This workflow looks for the biaxial strain in the (010) plane that brings the density of Zr4Cu4HgGe (Cmmm) to 8.914 g/cm³, with a tolerance of 0.010 g/cm³. The calculations use PBEsol in GPAW 26.7.0. The set of settings for which runs can be carried out is fixed to -1, -0.5, 0, +0.5 and +1 %.

The starting point is +1 %, and the result there is 8.769 g/cm³. The current result is too low. Since stretching a crystal usually lowers its density, the next setting is chosen on the side that corrects this, which is 0 %. It gives 8.867 g/cm³. A straight line through the last two runs reaches the target at about −0.48 %. The nearest available setting is −0.5 %, which gives 8.915 g/cm³. The search is complete after three runs, because this value is within the tolerance.